This search covers 11 crystals that contain aluminium. The goal is a band gap of 1.2 eV, within 0.1 eV. Candidates are calculated one at a time with RPBE in GPAW 26.7.0. The crystal structures were relaxed beforehand with PBEsol.

Each candidate comes with a known mean atomic mass. Here are the values.

```
candidate                  mean atomic mass (u)
AlN (P6_3/mmc)                             20.5
AlGaInP3 (P3m1)                            50.7
Al3Sb5As4P4 (P1)                           69.6
InAlSb2 (P-4m2)                            96.3
Al3NiCu (P3m1)                             40.6
AlInAsP (Cc)                               61.9
LaAlO3 (cubic perovskite)                  42.8
AlIn3 (Cu3Au type)                         92.9
Al2PtIr (P4/mmm)                          110.3
LiAlO2 (R-3m)                              16.5
La2ScAlO6 (Fm-3m)                          44.6
```

Earlier results for crystals that contain aluminium show a trend. Those with a higher mean atomic mass mostly have a smaller band gap. We use this to choose the next candidate.

First comes InAlSb2. The calculated band gap is 0.6 eV.

The last result is too low. We therefore try AlIn3, whose mean atomic mass of 92.9 u is lower. This gives 0.0 eV.

Against the rule of thumb, AlIn3 moved the result away from the target. So the mean atomic mass does not explain everything. The search continues. We are below the target. Next is Al3Sb5As4P4, with a lower mean atomic mass of 69.6 u. Its result is 0.2 eV.

This is too low. So we pick a crystal with a lower mean atomic mass: AlGaInP3, with 50.7 u. It gives 1.3 eV.

The value agrees with 1.2 eV within the tolerance. So this crystal is the one we wanted.